**Which of the films with (11-20) faces has the ionisation energy we want?**

Our task is to find, among 12 films with (11-20) faces, a crystal whose ionisation energy is 5.17 eV, within 0.05 eV. We use LAK in VASP and calculate one candidate after another. A different method, PBE, was used earlier to relax the crystal structures.

From earlier calculations we already know the band gap of each candidate. Here they are:

| candidate | crystal structure | film | band gap (eV) |
|---|---|---|---|
| CdHgTeS(11-20) | – | 8 Å, Te at the surface | 1.05 |
| CsRbICl(11-20) | R3m | 10.2 Å | 3.95 |
| SrSnSe2(11-20) | R-3m | 8.8 Å | 1.85 |
| NaBiTeSe(11-20) | R3m | 4.4 Å | 1.95 |
| NaYbS2(11-20) | R-3m | 7.8 Å | 3.16 |
| ScAl2InN4(11-20) | R-3m | 6.2 Å | 0.38 |
| Pb2SeS(11-20) | R-3m | 4.3 Å | 1.97 |
| B2SbAs(11-20) | P3m1 | 7.1 Å | 1.02 |
| CdZnS2(11-20) | R3m | 8.0 Å | 2.62 |
| SnPb2Se2S(11-20) | P3m1 | 8.6 Å | 1.31 |
| Al2GaSb2As(11-20) | P3m1 | 4.3 Å | 1.82 |
| K4ZnP2(11-20) | R-3m | 5.7 Å | 0.66 |

For films with (11-20) faces, a larger band gap mostly goes with a higher ionisation energy, as earlier results show. That helps us decide which candidate to try. We start with ScAl2InN4(11-20). Its ionisation energy comes out as 4.69 eV. Since the result is too low, the next candidate should have a larger band gap. We take B2SbAs(11-20) (1.02 eV) and get 5.15 eV. We have found our crystal, so the search is finished.